## Finding the share of Se replaced by Te that gives Cd4SeS3 (P3m1) a chosen volume per atom

For Cd4SeS3 (P3m1), the volume per atom should reach 27.0 Å³, give or take 0.1 Å³. The setting varied is the share of Se replaced by Te, and each run uses PET-OMat-S in UPET. Runs are available only at the following settings: 0, 33.3, 66.7 and 100 %.

Starting at 33.3 %, the calculation gives 27.5 Å³. Too high so far. To find out which way to move, a second run is done at 66.7 %, with a result of 28.0 Å³. The last step went the wrong way, so the next run is at 0 %, on the other side. It gives 27.1 Å³. That is within the tolerance, so the search ends here.